I want to know at which pressure the mean nearest-neighbour distance of TiRu (CsCl type) reaches 2.6169 Å, within 0.0010 Å. I answer this with LDA calculations in VASP. The available runs cover 0, 1.5, 3 and 4.5 GPa and nothing in between.

The first run, at 0 GPa, gives 2.6187 Å.

With the value too high, I used what is known from physics: pressure usually brings the atoms closer together. That pointed me to 1.5 GPa, and the run gave 2.6136 Å. The search ends without a match. The target, 2.6169 Å, falls between the results for the neighbouring settings 0 GPa and 1.5 GPa, and neither of them is close enough. I list 0 GPa as the nearest, with 2.6187 Å. Interpolating linearly between the two, I would expect the target at about 0.5 GPa.